## Which biaxial strain in the (001) plane gives LaB3O6 (C2/c) the wanted density

Problem: at which biaxial strain in the (001) plane does the density of LaB3O6 (C2/c) reach 4.14 g/cm³, within 0.01 g/cm³? I answer this with PET-OMAD-S calculations in UPET. For the calculations, I am limited to -1.2, 0, +1.2 and +2.4 %.

My first calculation is at 0 %, and the result is 4.10 g/cm³. With the value too low, I use the fact that stretching a crystal usually lowers its density and pick −1.2 % next. This gives 4.14 g/cm³. That is within tolerance: −1.2 % gives 4.14 g/cm³. I made two runs to get here.